We want to find the biaxial strain in the (001) plane at which GaBAs2 (P-4m2) has a band gap of 0.44 eV, to within 0.03 eV. The calculations use MS2 in GPAW 26.7.0. Calculations can be done at -2.4, -1.2, 0, +1.2 and +2.4 % and at no other settings.

A first run at 0 % comes out at 0.62 eV. Too high so far. A second run at −2.4 %, to learn the direction, gives 0.25 eV. Going by a straight line through the two latest runs, the target sits at about −1.2 %. We run at −1.2 % and obtain 0.44 eV. That meets the target, so we stop after three runs.